Using SevenNet-l3i5 calculations in SevenNet 0.13.0, one crystal at a time, we look among 10 crystals that contain nickel for a mean nearest-neighbour distance of 2.6268 Å, within 0.0100 Å. Each candidate is listed below together with its mean atomic mass, which is known beforehand.

```
candidate          mean atomic mass (u)
HfNi (Cmcm)                      118.59
NiP3 (Im-3)                       37.90
AlFeCoNi (P4mm)                   50.11
CoNi3Si8 (P4/mmm)                 38.31
AlCoNiRe (P4mm)                   82.70
Ni2CuAgSn4 (P2/m)                 95.46
Ni3Sn (Fm-3m)                     73.70
Co2NiPtP2 (P-62m)                 72.26
Al2Co3Ni3 (P-6m2)                 50.86
Ni2CuGe2 (Pmma)                   65.24
```

Earlier results for crystals that contain nickel show that those with a higher mean atomic mass mostly have a larger mean nearest-neighbour distance, and we use this to guide the choice among the candidates.

First we calculate Ni3Sn and obtain a mean nearest-neighbour distance of 2.5644 Å. The value lies below the target, so the next candidate should have a higher mean atomic mass. We take AlCoNiRe, with 82.70 u, and obtain 2.4920 Å. The result for AlCoNiRe moved away from the target, against the rule of thumb, so the mean atomic mass is not all that counts. We continue the search. Since the result is too low, we choose HfNi, whose mean atomic mass of 118.59 u is higher. The calculation gives 2.6322 Å. This is the crystal we were looking for, and it took three runs to find it.